Among 12 crystals that contain zirconium, which one reaches a maximum atomic spin moment of 2.49 μB within 0.07 μB? PBE calculations in VASP 6.6.1 test one candidate at a time. The mean nearest-neighbour distance of each candidate is known from earlier calculations and is listed below.

```
candidate   structure  mean nearest-neighbour distance (Å)
ZrHfNb2VN5       Imm2                               2.1832
ZrFeO3            R3c                               2.0743
Zr2VMoN4         P4mm                               2.1246
Zr3AlCo8          R3m                               2.5225
Zr2MnAl       Heusler                               2.8520
Zr3Ti3CrN7         Cm                               2.1351
ZrFeP           P-62m                               2.4883
ZrHf2CrN4        Pmm2                               2.2097
ZrCoF6          Fm-3m                               2.0276
ZrCr4N5          R-3m                               2.0965
Sr2ZrVO6       P4/mmm                               2.1409
ZrVF6           Fm-3m                               2.0372
```

Among crystals that contain zirconium, a larger mean nearest-neighbour distance has mostly gone with a smaller maximum atomic spin moment in earlier results, and the search uses this as a guide. First comes ZrFeP. Its maximum atomic spin moment is 1.26 μB. The value is too low. With a smaller mean nearest-neighbour distance of 2.1832 Å, ZrHfNb2VN5 is next and gives 1.16 μB. The rule of thumb fails for ZrHfNb2VN5, whose result moved away from the target. The mean nearest-neighbour distance does not settle the matter alone. To raise the result, a crystal with a smaller mean nearest-neighbour distance is taken: ZrCoF6 (2.0276 Å). Its result is 2.72 μB. A straight line through the last two results puts the target at a mean nearest-neighbour distance of about 2.0505 Å. Of the crystals left, ZrVF6 comes nearest (2.0372 Å) and gives 2.59 μB. To lower the result, a crystal with a larger mean nearest-neighbour distance is taken: ZrFeO3 (2.0743 Å). Its result is 3.43 μB. Against the rule of thumb, ZrFeO3 moved the result away from the target. The mean nearest-neighbour distance alone does not decide the outcome. Since the value lies above the target, Zr3Ti3CrN7 is chosen next for its larger mean nearest-neighbour distance of 2.1351 Å. It yields 2.51 μB. Its result meets the target of 2.49 μB within the tolerance, and the search among the crystals ends.